Among 13 crystals that contain zinc, I looked for one with a band gap of 0.902 eV (within 0.100 eV), calculating candidates one by one with LDA in ABINIT 10.8.3. The crystal structures had been relaxed with PBE before these calculations. The mean atomic mass is already known for all candidates:

| candidate | structure | mean atomic mass (u) |
|---|---|---|
| ZnO | wurtzite | 40.7 |
| ZnSe | wurtzite | 72.2 |
| Mg3ZnN | Pm-3m | 30.5 |
| Sr2ZnMoO6 | Fm-3m | 43.3 |
| ZnBC | P-6m2 | 29.4 |
| ZnCd3N | Pm-3m | 83.3 |
| MgZnAl4O8 | F-43m | 23.3 |
| Mg2ZnO3 | P-3m1 | 27.0 |
| Mg3ZnO4 | Cmmm | 25.3 |
| MgZn2N2 | P-3m1 | 36.6 |
| Zn2PbN2 | P-3m1 | 73.2 |
| ZnNi3N | Pm-3m | 51.1 |
| Mn3ZnN | Pm-3m | 48.8 |

The choice of the next candidate is guided by earlier results for crystals that contain zinc, in which a higher mean atomic mass mostly coincided with a smaller band gap. For the first candidate, MgZnAl4O8, the band gap comes out as 4.289 eV. Since the result is above the target, I chose a crystal with a higher mean atomic mass, namely ZnSe (72.2 u), which gave 0.916 eV. That matches the target of 0.902 eV, so this crystal is the one looked for.